For NbPt2Te4S2 (P3m1), we search for the biaxial strain in the (0001) plane that gives a mean nearest-neighbour distance of 2.6017 Å within 0.0010 Å, calculating each setting with PBE+D3(BJ) in VASP 6.6.1. Keep in mind that calculations are available only at -1, 0, +1 and +2 %, so the answer has to be one of these settings.

The calculation at 0 % comes out at 2.6068 Å. So far the result is too high. Recall that stretching a crystal usually moves its atoms apart. Following that, we try -1 % next and obtain 2.6011 Å. The result lies within the tolerance, and we are done. An interpolation between the calculated points puts the exact value of 2.6017 Å at roughly -0.89 %.